### A search of crystals that contain gallium for a given band gap

Out of 9 crystals that contain gallium we seek one whose band gap is 0.8 eV to within 0.1 eV, computing the band gap for one candidate at a time with PBE in GPAW. The structures used here had been relaxed beforehand with a different method, PBEsol.

The mean atomic mass of each candidate is already known and is listed below.

| candidate | structure | mean atomic mass (u) |
|---|---|---|
| GaIn2FeTe6 | P-6m2 | 112.1 |
| GaIn2AsN2 | Imm2 | 67.0 |
| AlGaInAs3 | Cm | 72.7 |
| Y2AlGaN4 | P2/m | 41.3 |
| LaYGa2O6 | R32 | 46.3 |
| GaInSb2 | Pmmn | 107.0 |
| GaP | R-3m | 50.3 |
| MgGa2O4 | Imma | 32.5 |
| Al2GaSbAs2N2 | P3m1 | 52.9 |

The choice of candidates is guided by a trend seen in earlier results for crystals that contain gallium: where the mean atomic mass is higher, the band gap is mostly smaller. AlGaInAs3 is calculated first, and its band gap is 0.6 eV. Since the value is too low, the next crystal should have a lower mean atomic mass. The choice is GaIn2AsN2, at 67.0 u, and it yields 0.0 eV. This runs against the rule of thumb: the result for GaIn2AsN2 lies further from the target. The mean atomic mass is therefore not the only thing that matters, and the search proceeds. Because the last result falls short of the target, GaP is taken next for its lower mean atomic mass of 50.3 u. Its result is 0.8 eV. This value satisfies the tolerance, and the search among the crystals stops with this one.